Problem: at which biaxial strain in the (0001) plane does the density of GeSb2Te2Se2 (R-3m) reach 6.668 g/cm³, within 0.020 g/cm³? Calculations with PBEsol in VASP answer this. Admissible settings: -3, -1.5, 0, +1.5 and +3 %. No intermediate values can be computed.

The first run, at +1.5 %, gives 6.481 g/cm³. The current result is too low. It is known that stretching a crystal usually lowers its density. The search therefore moves to 0 %, which yields 6.573 g/cm³. A straight line through the last two runs reaches the target at about −1.5 %. The nearest available setting is −1.5 %, which gives 6.655 g/cm³. This meets the target 6.668 g/cm³ within the tolerance. The search ends, having taken three runs.